The task is to find the pressure that gives Sn (I4_1/amd) an electron mean free path at 300 K of 14.94 nm. The result may differ from the target by 0.30 nm. Each run uses PBEsol in the unnamed plane-wave code. The available settings are limited to 0, 2, 4, 6 and 8 GPa.

The first run is at 0 GPa. It gives 9.09 nm.

The first run was made at a setting at one end of the range, and its value was too low, so only settings on one side remain. The next run therefore uses 2 GPa, which gives 10.62 nm.

Drawing a straight line through the last two results gives about 7.6 GPa for the target. The nearest setting available is 8 GPa. It yields 14.79 nm.

This is within the tolerance of the target. The search stops here.